Search among 12 crystals of space group R-3m for a Debye temperature of 177.1 K within 30.0 K, calculating one candidate at a time with PET-OMat-S in UPET.

Mean atomic mass is known for all candidates and listed here:

| candidate | mean atomic mass (u) |
|---|---|
| Be2AlGaIr4 | 110.5 |
| Ti3Co4Ag | 60.9 |
| AuIrS2 | 113.3 |
| Pb5SeS4 | 124.3 |
| K2PbBi3 | 152.1 |
| Al4Te3 | 70.1 |
| Al2CO | 20.5 |
| In2SN | 68.9 |
| TiPbN2 | 70.8 |
| Sc4AlN5 | 27.7 |
| ZrTaC2 | 74.0 |
| Pb2TeS | 143.5 |

Earlier results for crystals of space group R-3m show that those with a higher mean atomic mass mostly have a lower Debye temperature. This guides the choice.

The first candidate, Ti3Co4Ag, gives 362.7 K. To bring the result down, ZrTaC2 was tried, having a higher mean atomic mass of 74.0 u. It gives 611.5 K. With ZrTaC2 the result moved away from the target. So mean atomic mass is not all that counts, and the search continues. To bring the result down, Pb2TeS was tried, having a higher mean atomic mass of 143.5 u. It gives 173.9 K. This is the crystal sought, found after three runs.